At what strain along [100] under uniaxial stress does the uniaxial stress of NaYC2O6 (C2) reach -0.59 GPa, to within 0.10 GPa? We answer this with calculations using MACE-MPA-0 in MACE 0.3.16. In this exercise the calculations can be carried out only at the settings -1.6, -0.8, +0.8 and +1.6 %, so the answer must be chosen from among these values.

A first calculation at +1.6 % yields 1.13 GPa. So far the value is too high. Since more stretching needs more tensile stress, the next setting should lie on the side that corrects this, and we therefore try -0.8 %, which gives -0.63 GPa. This is within the tolerance of the target, so the search ends here.